# SiGeO4 (Fmmm): finding the pressure for a given change in volume per atom

The change in volume per atom of SiGeO4 (Fmmm) is to be brought to -3.14 %, within 0.40 %, by choosing the pressure. Each run is a PET-OMat-S+D3(BJ) calculation in UPET. Only 4, 8, 12 and 16 GPa may be used as settings for the runs.

Run 1 at 16 GPa: -12.26 %. Since the first run was already at an end of the range and came out too low, all remaining settings lie on one side. 12 GPa is next and gives -9.40 %. A straight line through the two latest results meets the target near 3.2 GPa, so the next run is at 4 GPa: -3.42 %. This falls within the tolerance, which ends the search.